## Screening crystals of two elements for a given band gap

The aim was to find, among 10 crystals of two elements, a crystal whose band gap is 0.99 eV to within 0.10 eV. Each candidate was calculated separately using revPBE+D3(BJ) in Quantum ESPRESSO. These values refer to structures relaxed beforehand with PBE. The mean atomic mass of each candidate is already known and is listed below.

<table>
<tr><th>candidate</th><th>structure</th><th>mean atomic mass (u)</th></tr>
<tr><td>AlSb</td><td>wurtzite</td><td>74.4</td></tr>
<tr><td>AlP</td><td>wurtzite</td><td>29.0</td></tr>
<tr><td>CdS</td><td>rock salt</td><td>72.2</td></tr>
<tr><td>SnO2</td><td>C2/c</td><td>50.2</td></tr>
<tr><td>SiC</td><td>wurtzite</td><td>20.0</td></tr>
<tr><td>CdSb4</td><td>P2_1/c</td><td>119.9</td></tr>
<tr><td>Si3N4</td><td>P31c</td><td>20.0</td></tr>
<tr><td>Cs2Se</td><td>P2_1/c</td><td>114.9</td></tr>
<tr><td>Si3N4</td><td>Fd-3m</td><td>20.0</td></tr>
<tr><td>Rb3Bi</td><td>P6_3/mmc</td><td>116.3</td></tr>
</table>

Earlier results for crystals of two elements show that those with a higher mean atomic mass mostly have a smaller band gap, and this is used to guide the choice of candidates.

Starting with Si3N4 (P31c), the result is 4.71 eV. Since the result is above the target, I chose a crystal with a higher mean atomic mass, namely CdSb4 (119.9 u), which gave 0.00 eV. That is too low, so the next candidate should have a lower mean atomic mass: AlSb, at 74.4 u. It gave 0.96 eV. This crystal is accordingly the one that was being looked for, and no further candidates need to be examined.